## Screening crystals that contain magnesium for a target product of resistivity and mean free path

Among 13 crystals that contain magnesium, we seek one with a product of resistivity and mean free path of 9.696 ×10⁻¹⁶ Ω m² (within 0.400 ×10⁻¹⁶ Ω m²). Candidates are calculated singly, with r2SCAN in the unnamed code, until one meets this. The table below lists the volume per atom of each candidate, taken from earlier calculations.

\begin{tabular}{lrr}
\hline
candidate & structure & volume per atom (Å³) \\
\hline
MgNbPt2 & P4/mmm & 15.8 \\
Lu3MgO & Pm-3m & 20.5 \\
MgAuSn & half-Heusler & 22.3 \\
MgPd3 & Cu3Au type & 15.2 \\
MgAuSn & P6\_3mc & 22.3 \\
MgCu2 & P6/mmm & 14.0 \\
MgZr3 & I4/mmm & 22.5 \\
MgPt2W & P4/mmm & 15.4 \\
MgScZn2 & Heusler & 17.5 \\
MgRh & CsCl type & 14.8 \\
MgRu & WC type & 15.1 \\
Mg2Cd & antifluorite & 25.1 \\
Mg2Sb & antifluorite & 27.0 \\
\hline
\end{tabular}

Since earlier results for crystals that contain magnesium show the product of resistivity and mean free path mostly to be larger when the volume per atom is larger, the candidates are chosen with this in mind.

1. The search begins with MgAuSn (half-Heusler), for which the calculation gives 12.121 ×10⁻¹⁶ Ω m².
2. The result is above the target. We therefore move to a smaller volume per atom and take Lu3MgO (20.5 Å³), which gives 18.799 ×10⁻¹⁶ Ω m².
3. The result for Lu3MgO moved away from the target, against the rule of thumb, so volume per atom is not all that counts. The search goes on. Since the value exceeds the target, the next candidate should have a smaller volume per atom. This is MgCu2, at 14.0 Å³, which yields 7.345 ×10⁻¹⁶ Ω m².
4. Assuming a straight line through the last two results gives an estimated volume per atom of 15.3 Å³. Of the candidates still open, MgPt2W, with 15.4 Å³, is closest. It gives 9.898 ×10⁻¹⁶ Ω m².

The result fits the target, so this is the crystal in question. In all, four runs were made.